This section looks for a surface energy of 0.563 J/m² among 11 films that contain indium, with a tolerance of 0.040 J/m². Calculations use PBE in VASP and are done one by one.

Earlier calculations give the mean nearest-neighbour distance for each candidate. These values are listed below.

```
candidate          crystal structure    film  mean nearest-neighbour distance (Å)
InS(010)                        Pnnm   5.3 Å                                 2.66
In3SbAsP(100)                   Imm2   6.6 Å                                 2.67
NaIn2(10-11)                  P6/mmm  11.1 Å                                 3.11
Al2InBi2As(010)                   Cm   4.5 Å                                 2.59
Al2InSb2As(11-20)               P3m1   8.7 Å                                 2.62
MgIn2N2(11-20)                  R-3m   6.7 Å                                 2.15
ScInCu2(110)                 Heusler   6.8 Å                                 2.76
LuInO3(100)                     C2/m  11.7 Å                                 2.16
GaInSb2(010)                      Cm   5.8 Å                                 2.94
Ga2InP3(110)                  Cmc2_1   7.8 Å                                 2.37
Sc2Al2InN5(110)                 C2/m   5.9 Å                                 1.93
```

Earlier results for films that contain indium show that those with a larger mean nearest-neighbour distance mostly have a lower surface energy. This guides the choice.

1. Al2InSb2As(11-20) is calculated first. The surface energy is 0.398 J/m².
2. This is too low. A crystal with a smaller mean nearest-neighbour distance is next: Ga2InP3(110), with 2.37 Å. It gives 0.564 J/m².

This meets the target of 0.563 J/m². The search ends here.